**Selecting from crystals of four elements by effective electron mass**

Using PBEsol in SIESTA 5.4.2, we calculate the effective electron mass of 17 crystals of four elements one after the other until one reaches 0.89 mₑ within 0.05 mₑ.

The following table gives, for every candidate, the minimum direct gap known from earlier calculations.

| candidate | structure | minimum direct gap (eV) |
|---|---|---|
| Zr2HfSiO8 | I-42m | 4.34 |
| CaAlGaSe4 | I-4 | 2.51 |
| NaHf2BiO6 | I-42m | 2.31 |
| CaZnCd2O4 | Amm2 | 0.65 |
| CaLa2SiO6 | R-3 | 4.30 |
| Lu3CuTe2S3 | P-62m | 1.44 |
| BaZr2PbO6 | P4/mmm | 3.41 |
| La2LuScO6 | Pm | 3.57 |
| Mg2HgTe2Se | Imm2 | 1.16 |
| GaInGeO4 | R3m | 1.48 |
| ZrHfSiO6 | P2 | 4.96 |
| LaScAu2O4 | C2/m | 2.35 |
| Cu3TeS3Cl | R3m | 0.85 |
| AlIn6As2P5 | R3m | 0.40 |
| ZrHfTi2O8 | Cm | 2.97 |
| AlIn4SbP4 | I-4 | 0.92 |
| MgGeSeS | R3m | 1.13 |

Earlier calculations on crystals of four elements reveal a trend: the crystals with a larger minimum direct gap mostly show a larger effective electron mass as well. The search follows this trend.

We begin with CaLa2SiO6, which gives 3.86 mₑ. We are above the target and move to AlIn6As2P5, whose minimum direct gap of 0.40 eV is smaller. This gives 0.04 mₑ. From a linear estimate through the last two points, the target requires a minimum direct gap near 1.27 eV. The nearest remaining candidate is Mg2HgTe2Se, at 1.16 eV, which gives 0.12 mₑ. We are below the target and move to LaScAu2O4, whose minimum direct gap of 2.35 eV is larger. This gives 0.39 mₑ. The value lies below the target. We therefore choose ZrHfTi2O8, with a larger minimum direct gap of 2.97 eV, and obtain 0.81 mₑ. Drawing a straight line through the two latest results, we expect the target at a minimum direct gap of roughly 3.09 eV. BaZr2PbO6, with 3.41 eV, lies nearest among the rest. It yields 0.91 mₑ. Here the result agrees with the target of 0.89 mₑ, which identifies this crystal as the one sought.